This memo tracks a search on Pt (fcc). The share of Pt replaced by Au is varied until the density is 20.361 g/cm³ within 0.100 g/cm³. All runs use SevenNet-l3i5 in SevenNet. The run grid is fixed at 0, 12.5, 50, 75 and 100 %. Points between these settings cannot be run.

Start at 0 %. Result: 20.599 g/cm³.

The first run used a setting at the end of the range. Its result was too high. Only settings on one side remain. The next run uses 12.5 %. It gives 20.318 g/cm³. The target was 20.361 g/cm³. This result is within the tolerance, so the search stops.